The biaxial strain in the (0001) plane at which the density of ZrMoTe4 (P-6m2) attains 6.93 g/cm³, to within 0.03 g/cm³, is to be determined. For this purpose, calculations are carried out with rev-vdW-DF2 using VASP 6.6.1. The settings open to calculation are restricted to 0, +1.5, +3 and +4.5 %.

The search is begun at 0 %, where 7.01 g/cm³ is obtained. Because the current result is too high and stretching a crystal usually lowers its density, the search proceeds to +1.5 %. The value found there is 6.88 g/cm³. Between 0 % and +1.5 %, which are adjacent among the available settings, the result passes through the target of 6.93 g/cm³. Neither setting, however, gives a value within the tolerance. The nearest value, 6.88 g/cm³, is found at +1.5 %, and a straight line between the two results meets the target at about +0.9 %.